I searched for the biaxial strain in the (010) plane that gives ZrHf3 (Pmm2) an in-plane stress of 4.749 GPa, accepting a deviation of 0.500 GPa. All runs used PBEsol with CP2K 2026.2. No settings other than -2.4, -1.2, +1.2 and +2.4 % can be used for the runs.

At -1.2 %, the calculation gives -2.534 GPa.

Because more stretching needs more tensile stress, and the current value is too low, the appropriate next step is +1.2 %. The run there gives 2.379 GPa.

Linearly, the target would be reached at about +2.4 %. The nearest setting available is +2.4 %, and it yields 4.570 GPa.

With the result inside the tolerance, the search stops at this point.